### Selecting from crystals of space group P4/mmm by shear modulus

The question is which of 12 crystals of space group P4/mmm reaches a shear modulus of 24.55 GPa, with a tolerance of 2.00 GPa. Candidates are calculated individually with PET-OMat-S in UPET 0.3.1.

The mean nearest-neighbour distance of each candidate is known from earlier calculations and is listed below.

| candidate | mean nearest-neighbour distance (Å) |
|---|---|
| ReTcO6 | 1.8835 |
| CuPd2Sn | 2.7949 |
| Hf2NiRu | 2.7742 |
| CsNaAu2 | 3.2051 |
| Fe4CoPd5 | 2.6759 |
| Ti2Al5Co | 2.6886 |
| Al3NiCu2 | 2.5350 |
| NiRuSi2 | 2.4797 |
| CrCuTe2 | 2.8043 |
| Mn3Zn2In | 2.6773 |
| Ta3Al5 | 2.7748 |
| MnCuTe2 | 2.7990 |

The candidates are crystals of space group P4/mmm. For such crystals of space group P4/mmm, earlier results link a larger mean nearest-neighbour distance with a lower shear modulus in most cases. The choice relies on this link.

The first candidate is Fe4CoPd5, with a shear modulus of 75.05 GPa. Above target. Next is CsNaAu2, chosen for its larger mean nearest-neighbour distance (3.2051 Å), with the result 9.12 GPa. Below target. Next is CrCuTe2, chosen for its smaller mean nearest-neighbour distance (2.8043 Å), with the result 23.46 GPa. This crystal meets the target, which ends the search.